Using VASP with PBE, runs at several values of the biaxial strain in the (10-10) plane are made until the density of ScGaN2 (R-3m) is within 0.005 g/cm³ of 5.530 g/cm³. Runs are available only at the following settings: -0.5, 0, +0.5 and +1 %.

The first run, at 0 %, gives 5.562 g/cm³. The value so far is too high. Since stretching a crystal usually lowers its density, the next setting to try is +0.5 %, and it gives 5.529 g/cm³. That is within the tolerance, so the search ends here. By interpolation between the runs, 5.530 g/cm³ exactly corresponds to about +0.485 %.